Among 16 single layers that contain selenium, we look for an electron affinity of 4.514 eV, allowing 0.080 eV. Candidates are calculated one after another with PBEsol in the unnamed code. We start from the band gap of the candidates, as found in earlier calculations.

| candidate | band gap (eV) |
|---|---|
| ZrHf2Se6 | 0.382 |
| Ga3Te2Se | 1.543 |
| Bi2Se3 | 1.113 |
| Zr2SeS3 | 0.677 |
| ZrSeS | 0.414 |
| SnSe | 0.709 |
| BiSbTe2Se | 0.677 |
| MoSeS | 1.608 |
| PtSe2 | 1.392 |
| Ga6Te4SeS | 1.619 |
| Bi2Sb2Te4SeS | 0.698 |
| Bi2Sb4TeSe8 | 0.542 |
| Bi2Sb4Se9 | 0.501 |
| PbSe | 1.137 |
| WSe2 | 1.687 |
| Hf3SeS5 | 0.861 |

In earlier results for single layers that contain selenium, candidates with a larger band gap were mostly those with a smaller electron affinity. This informs which one we try next.

1. The first candidate is Ga6Te4SeS, with an electron affinity of 3.611 eV.
2. Since the value falls short, we try Bi2Se3, whose band gap is smaller at 1.113 eV. It gives 4.507 eV.

The search ends here, since this crystal is the one that matches 4.514 eV.